# Finding the strain along [001] under uniaxial stress that gives TaAl2Ni (I-4m2) a wanted mean nearest-neighbour distance

At which strain along [001] under uniaxial stress does the mean nearest-neighbour distance of TaAl2Ni (I-4m2) reach 2.6825 Å, within 0.0020 Å? We answer this with MACE-MPA-0 calculations in MACE. Keep in mind that runs can be done at -4.5, -3, -1.5 and 0 % and nowhere in between.

The search begins at −4.5 %, which gives 2.7212 Å.

The first result, taken at an end of the range, was too high. That leaves settings on one side only, so we go on with −3 %, which yields 2.7071 Å.

From the last two runs, a linear estimate puts the target at about −0.4 %. At 0 %, the nearest available setting, the result is 2.6816 Å.

That is close enough to the target of 2.6825 Å, and we are done after three runs.